# Finding a crystal with a given mean nearest-neighbour distance among crystals that contain lithium

Among 13 crystals that contain lithium, we look for a mean nearest-neighbour distance of 2.961 Å within 0.040 Å. Candidates are run one after another with PBEsol in VASP.

Each candidate's mean atomic mass is known beforehand and given below.

\begin{tabular}{lr}
\hline
candidate & mean atomic mass (u) \\
\hline
Li2La2Ti3O10 (I4/mmm) & 35 \\
LiGaO2 (P4/mmm) & 27 \\
NaLiCu2Se2 (P4mm) & 52 \\
Li2HfPbSe4 (Pmm2) & 89 \\
LiGa3Tl3Bi (P4mm) & 130 \\
LiAgSe (P4/nmm) & 65 \\
LiSbTe2 (Pmma) & 96 \\
LiAgSe (P2\_1) & 65 \\
LiGa2CuS4 (I-4) & 42 \\
Li3Ag (P6\_3/mmc) & 32 \\
LiSrH3 (cubic perovskite) & 20 \\
LiC (P6\_3/mmc) & 9 \\
LiGaO2 (I4\_1/amd) & 27 \\
\hline
\end{tabular}

Among crystals that contain lithium, a higher mean atomic mass has mostly gone with a larger mean nearest-neighbour distance in earlier results, and the search uses this as a guide. A first run on NaLiCu2Se2 yields 2.605 Å. Below target, so we choose a higher mean atomic mass. Li2HfPbSe4 (89 u) gives 2.689 Å. With the result too low, we turn to LiSbTe2, which has a higher mean atomic mass (96 u). Result: 2.983 Å. With this result, the crystal that was looked for is found after three runs.